## Search over biaxial strain in the (0001) plane for a chosen minimum optical phonon frequency of Cu3TeS3Cl (R3m)

The question is which biaxial strain in the (0001) plane brings the minimum optical phonon frequency of Cu3TeS3Cl (R3m) to 46.29 cm⁻¹, within 0.10 cm⁻¹. Each run uses SevenNet-0 in SevenNet 0.13.0. Available settings for runs: -1.6, -0.8, 0, +0.8 and +1.6 %, and none in between.

A first calculation at 0 % yields 45.64 cm⁻¹. The value falls short of the target, and the right direction is not yet clear. At −1.6 %, the result is 46.53 cm⁻¹. On a straight line through the last two points, the target lies at about −1.17 %. A run at the nearest setting, −0.8 %, gives 46.24 cm⁻¹. That meets the target of 46.29 cm⁻¹ within tolerance. The search stops here, after three runs.